# Searching films with (110) faces for a given ionisation energy

This part of the data set asks which of 11 films with (110) faces has an ionisation energy of 5.106 eV, within 0.100 eV. The ionisation energy is calculated for one candidate at a time with PBEsol in VASP 6.6.1. The following table collects the band gap of the candidates, as found in earlier calculations.

| candidate | crystal structure | film | band gap (eV) |
|---|---|---|---|
| Na2Li3I5(110) | – | 10 Å, Na at the surface | 3.2 |
| GeSn(110) | zinc blende | 10.8 Å, H-capped | 0.5 |
| CdS(110) | zinc blende | 8.2 Å | 1.7 |
| BAs(110) | zinc blende | 16.9 Å | 0.2 |
| TaGaO4(110) | I4_1/amd | 9.1 Å | 3.4 |
| CsKMnH6(110) | F-43m | 9.0 Å | 1.7 |
| GaAlN2(110) | P4/mmm | 4.1 Å | 1.1 |
| MgWO4(110) | I4_1/amd | 9.5 Å | 3.9 |
| BN(110) | zinc blende | 3.8 Å | 0.4 |
| HfSi2C3(110) | Cmc2_1 | 14.9 Å | 0.3 |
| Ga3Sb2As(110) | Cmc2_1 | 8.3 Å | 1.1 |

For films with (110) faces, the band gap and the ionisation energy have mostly risen together in earlier results. Those with a larger band gap tend to have a higher ionisation energy, and this guides the choice.

The search starts with BN(110), whose ionisation energy turns out to be 6.258 eV.

Too high, so the next choice is BAs(110), whose band gap is smaller (0.2 eV). The result is 5.075 eV.

It matches the target of 5.106 eV, so the search ends here.